For Ba3SrTa2O9 (P6_3/mmc), we want the biaxial strain in the (10-10) plane that gives a density of 6.92 g/cm³ within 0.01 g/cm³. Calculations with PBEsol in VASP settle this. Only the settings -2.4, -1.6, -0.8 and 0 % are available for runs.

At 0 %, the first result is 6.79 g/cm³. So far the result is too low, and stretching a crystal usually lowers its density. That points to −0.8 % as the next setting. It gives 6.85 g/cm³. From the last two runs, a linear estimate places the target at about −1.73 %. At −1.6 %, the nearest available setting, we obtain 6.92 g/cm³. That is close enough to the target of 6.92 g/cm³, and the search stops.